**Looking through crystals that contain yttrium for a given elastic constant C11**

So here's the problem: of 13 crystals that contain yttrium, which one has an elastic constant C11 of 60 GPa, to within 10 GPa? We'll compute the elastic constant C11 one candidate at a time, with PET-OMAD-S in UPET.

We can start from what earlier calculations tell us, namely the volume per atom of each candidate:

```
candidate,structure,volume per atom (Å³)
Y2CdS4,I-42d,23.5
YRu2P2,I4/mmm,15.2
YGa5N6,P-3m1,10.2
YCu5,P6/mmm,14.3
Y4AlGaN6,P-3m1,12.4
YAl4N5,I4/m,9.7
YAu,CsCl type,22.3
KYTe2,R-3m,34.2
YOF,R-3m,12.9
Y2Al2GaN5,R3m,13.5
CaYCu3S4,P-43m,21.5
YGaGe,P-62m,20.2
Y3Si2Cl,P-3m1,23.7
```

For crystals that contain yttrium, the volume per atom and the elastic constant C11 have mostly moved in opposite directions in earlier results: a larger volume per atom, a lower elastic constant C11. That tells us where to look next.

Let's begin with Y3Si2Cl. Its elastic constant C11 is 96 GPa.

The value is above the target, so we move to KYTe2, with its larger volume per atom of 34.2 Å³. It gives 56 GPa.

Since the result is within the tolerance of the target value, this is the crystal we wanted.